Which of 11 crystals of three elements has a band gap of 0.7 eV, within 0.1 eV? Each candidate is calculated in turn. The calculations use PBEsol+U in Quantum ESPRESSO 7.5. The crystal structures were relaxed beforehand with PBEsol.

The mean atomic mass needs no calculation here. The known values are listed below.

```
candidate  structure  mean atomic mass (u)
Zn2SeS          P3m1                  60.4
Hf3TiO8        I-42m                  59.3
HfSiO4         F-43m                  45.1
CdRh2O4       spinel                  54.6
TiSiO4           I-4                  23.3
Cd2SeS          P3m1                  84.0
Zn3Br4F2      I4/mmm                  61.5
Zn4TeS3        P-43m                  60.7
SiGeO4          Cmmm                  27.5
SrTiO3           R3m                  36.7
SiGeO4         F-43m                  27.5
```

Earlier results cover crystals of three elements. In them, a smaller band gap usually accompanies a higher mean atomic mass. That trend guides which candidate comes next. SiGeO4 (Cmmm) is calculated first. Its band gap is 3.1 eV. The result is too high. Next comes Hf3TiO8, with a higher mean atomic mass of 59.3 u. Its value is 3.7 eV. With Hf3TiO8, the result drifted away from the target. So the mean atomic mass is only a rough guide. The search goes on. Being too high, the result leads to Cd2SeS, a candidate with a higher mean atomic mass of 84.0 u. Its calculation gives 0.6 eV. This is the crystal sought. The search is complete.